This entry searches for the share of Ag replaced by In at which the volume per atom of Ag (hcp) is 20.05 Å³, allowing 0.50 Å³. r2SCAN calculations in the unnamed plane-wave code supply the values. For reference, the settings that can be run are 0, 37.5, 50, 87.5 and 100 %. Values in between cannot be computed directly.

I start at 87.5 %, which gives 25.13 Å³.
That is higher than wanted. A second run at 100 %, to find the direction, gives 26.43 Å³.
The straight line through the two latest points crosses the target at roughly 39 %. At 37.5 %, the nearest setting, the value is 19.24 Å³.
Linearly, the last two runs point to about 45 %. The run at 50 %, as close as the settings allow, gives 20.39 Å³.
With this result inside the tolerance, the search is complete after four runs.

Below is the full list of these runs, in the order in which they were run.

| share replaced (%) | volume per atom (Å³) |
|---|---|
| 87.5 | 25.13 |
| 100 | 26.43 |
| 37.5 | 19.24 |
| 50 | 20.39 |